The question is at which pressure the lattice parameter b of TiSnO3 (Amm2) reaches 5.6022 Å, within 0.0080 Å. Calculations with PBE in SIESTA 5.4.2 answer it. The set of accessible settings is limited to 0, 2.5, 5 and 10 GPa.

The first setting is 0 GPa. It yields 5.6979 Å. The current value is too high. It is known that pressure usually shortens the lattice parameters. The next setting is chosen on that basis. The run uses 2.5 GPa. It gives 5.6428 Å.

The last two results define a straight line. It meets the target near 4.3 GPa. The next run is at 5 GPa, the nearest available setting, and gives 5.5986 Å. This matches the target of 5.6022 Å closely enough. The search ends.